For GaCuSe2 (I-42d), we searched for the biaxial strain in the (001) plane yielding a density of 5.209 g/cm³ within 0.006 g/cm³, with each run calculated at the PBE level in GPAW. Runs can be carried out only at 0, +1, +2 and +3 %, with no intermediate settings.

Starting at 0 %, we obtain 5.296 g/cm³. So far the value is too high. It is known that stretching a crystal usually lowers its density, and the search therefore continues with +1 %, for which we obtain 5.253 g/cm³.

According to a linear estimate from the last two runs, the target is reached at about +2.0 %. At +2 %, the closest available setting, we find 5.212 g/cm³. With this result inside the tolerance, the search stops, having taken three runs in total.